The aim is to find the biaxial strain in the (001) plane at which WMoTe3S (Pmc2_1) has a minimum direct gap of 0.819 eV, to within 0.005 eV. Runs are made with vdW-DF-cx in SIESTA. The crystal structures were relaxed beforehand with rev-vdW-DF2, a different method from the one used for these values. Possible runs are restricted to the settings 0, +1, +2 and +3 %.

At 0 % the result is 0.836 eV. Next run: +2 %, which gives 0.787 eV. It was chosen because the first run used a setting at one end of the range and gave too high a value, so all remaining candidates lie on one side. The linear estimate from the last two runs is about +0.7 %. The nearest setting that can be used is +1 %. It gives 0.820 eV. With 0.820 eV at +1 %, the target is met. In total three runs were made.